Search among point defects in crystals that contain zirconium for a target substitution energy

The target is a substitution energy of 6.54 eV, within 0.30 eV. The candidates are 16 point defects in crystals that contain zirconium. Each run uses r2SCAN in the unnamed plane-wave code on one candidate.

Previous calculations provide the distance to the site's neighbours of all candidates. The table below lists them.

```
candidate    crystal structure                      defect  mean distance to neighbours (Å)
Zr2InC                P6_3/mmc  Ge-doped, cell of 32 atoms                             3.23
ZrHfTi2Si4                 P-1  Ge-doped, cell of 32 atoms                             2.68
Zr2Ti3N5                  R-3m  Bi-doped, cell of 40 atoms                             2.38
ZrMoN2                   P-6m2   B-doped, cell of 36 atoms                             2.29
ZrHfN                   Pmn2_1  Nb-doped, cell of 24 atoms                             2.23
Zr5C3N2                   R-3m  Nb-doped, cell of 30 atoms                             2.28
ZrHfN2                     P-1  Pb-doped, cell of 32 atoms                             2.49
Zr6CN3                      R3   F-doped, cell of 30 atoms                             2.40
ZrB2                    P6/mmm   O-doped, cell of 24 atoms                             2.03
ZrAl3                   I4/mmm  Hf-doped, cell of 32 atoms                             2.89
Zr2HfTiSi4                  Pm   W-doped, cell of 32 atoms                             2.65
Zr3TiPt4Si4                 Pm  Ni-doped, cell of 24 atoms                             2.77
ZrTi4N5                   C2/m  Sn-doped, cell of 30 atoms                             2.17
ZrHfTi2Si8                  Cm  Ta-doped, cell of 24 atoms                             2.70
ZrAg5                   P4/mmm  Cu-doped, cell of 24 atoms                             2.92
ZrTi2C3                  P-3m1   B-doped, cell of 24 atoms                             2.29
```

The choice of candidates is guided by earlier results. For point defects in crystals that contain zirconium, those with a larger distance to the site's neighbours mostly have a lower substitution energy. Candidate 1 is Bi-doped Zr2Ti3N5, with a substitution energy of 8.27 eV. The result is too high. So the search turns to a larger distance to the site's neighbours. The choice is W-doped Zr2HfTiSi4, at 2.65 Å. Its result is 2.18 eV. The straight line through the last two results points to a distance to the site's neighbours of about 2.46 Å. The next candidate is Pb-doped ZrHfN2, at 2.49 Å. Its value is 6.83 eV. The tolerance is met. The search ends after three runs.